**Search over shear strain between [11-20] and [1-100] for a target minimum direct gap in AlGaIn4N6 (P3)**

Using GPAW 26.7.0 with HSE06@PBE, we locate the shear strain between [11-20] and [1-100] at which AlGaIn4N6 (P3) reaches a minimum direct gap of 1.383 eV to within 0.005 eV. All calculations use structures that we first relax with r2SCAN. The available settings are limited to 0, +1.5, +3 and +4.5 %.

The search begins at 0 %, which gives 1.417 eV.

The result at the extreme setting exceeds the target, which leaves settings on a single side. Of these, +1.5 % is the next to run, and it returns 1.384 eV.

This value is within the tolerance, which ends the search.